Finding the biaxial strain in its plane at which As4Se3S3 (single layer) reaches a target film height

For As4Se3S3 (single layer), the biaxial strain in its plane is varied until the film height comes to 5.58 Å, within 0.01 Å. The calculations use PBE in GPAW. The choice of setting is restricted to -1, 0, +1 and +2 %.

The first run, at 0 %, gives 5.75 Å.

Too high. To find the direction, a second run follows at +2 %, giving 5.58 Å.

That meets the target of 5.58 Å. Search complete.